At which biaxial strain in the (001) plane does the in-plane stress of IrRuSiGe (P4mm) come to 2.27 GPa, within 0.20 GPa? We settle this by calculations with SevenNet-l3i5 in SevenNet. Calculations are available only at the following settings: -1, -0.5, +0.5 and +1 %.

A first calculation at -0.5 % yields -1.22 GPa. The value so far is too low. Since more stretching needs more tensile stress, the next setting to try is +1 %, which gives 2.36 GPa. The result lies within the tolerance of the target value, so no further runs are needed.